### Screening crystals of space group Im-3 for a target lattice parameter a

The question was which of 13 crystals of space group Im-3 had a lattice parameter a of 9.422 Å, within 0.090 Å. The lattice parameter a was calculated for one candidate at a time with PBE in VASP.

The search made use of the mean atomic mass, known for every candidate, as listed in the following table.

| candidate | mean atomic mass (u) |
|---|---|
| KCo4Sb12 | 102.1 |
| PrNi4Bi12 | 169.6 |
| NaFe4As12 | 67.4 |
| Y12Co6Pb | 85.7 |
| BaFe4Sb12 | 107.2 |
| CaCu3Sn4O12 | 44.9 |
| LaOs4Sb12 | 138.9 |
| NdMn4Bi12 | 168.9 |
| DyNi4P12 | 45.2 |
| CaTi4Cu3O12 | 30.7 |
| TmNi4Ge12 | 75.0 |
| RhSb3 | 117.0 |
| MgV4Mn3O12 | 29.2 |

Earlier results for crystals of space group Im-3 showed that those with a higher mean atomic mass mostly had a larger lattice parameter a, and this guided the choice of candidates.

The search began with TmNi4Ge12, which gave 8.381 Å. The value fell short of the target, and LaOs4Sb12, whose mean atomic mass of 138.9 u was higher, was calculated next. It gave 9.422 Å. It was thus the crystal the search had aimed at, and no further candidates were examined.